The maximum gap near the Fermi level of point defects in crystals that contain tin: a search for a given value

Of 8 point defects in crystals that contain tin, the aim was to identify one with a maximum gap near the Fermi level of 0.5 eV, to within 0.1 eV. The maximum gap near the Fermi level was obtained with r2SCAN in the unnamed code, candidate by candidate.

The distance to the site's neighbours of each candidate was already known from earlier calculations and is listed below.

```
candidate,crystal structure,defect,mean distance to neighbours (Å)
SnPbTeS,R3m,"In-doped, cell of 28 atoms",2.985
MoSiSn,P3_212,"In-doped, cell of 27 atoms",2.813
SnS,Pnma,"As-doped, cell of 32 atoms",2.465
GeSnO4,Pc,"Al-doped, cell of 24 atoms",1.745
SiGe2Sn3N8,Pm,"V-doped, cell of 42 atoms",1.882
Ga4SnSb2Te,I-42m,"Se-doped, cell of 32 atoms",2.622
Cu2ZnSnS4,Pmn2_1,"P-doped, cell of 32 atoms",2.300
CdSnO3,R32,"Nb-doped, cell of 40 atoms",2.017
```

Earlier results for point defects in crystals that contain tin showed that those with a larger distance to the site's neighbours mostly had a smaller maximum gap near the Fermi level, and this guided the choice of candidates.

First, Se-doped Ga4SnSb2Te was calculated, with a result of 0.3 eV. As the result lay below the target, As-doped SnS was taken next for its smaller distance to the site's neighbours of 2.465 Å, and it gave 0.6 eV. This crystal therefore matched the target of 0.5 eV, and the search was complete after two runs.